**Finding the share of Ge replaced by C that gives Si3Ge5 (P3m1) the wanted volume per atom**

At which share of Ge replaced by C does the volume per atom of Si3Ge5 (P3m1) reach 9.194 Å³, within 0.700 Å³? I ran SevenNet-0 calculations in SevenNet to find out. For this check, the available settings are 0, 60, 80 and 100 %, so the answer has to come from one of those.

At 60 % the result is 14.841 Å³. Above target. To see which way to go, the next run is at 0 %, with 22.289 Å³. The result got worse, so the next run is on the other side, at 80 %, with 11.207 Å³. Drawing a straight line through the last two results puts the target near 95 %. I ran the nearest setting, 100 %, and got 9.073 Å³. Good enough. The search ends here, after four runs in total.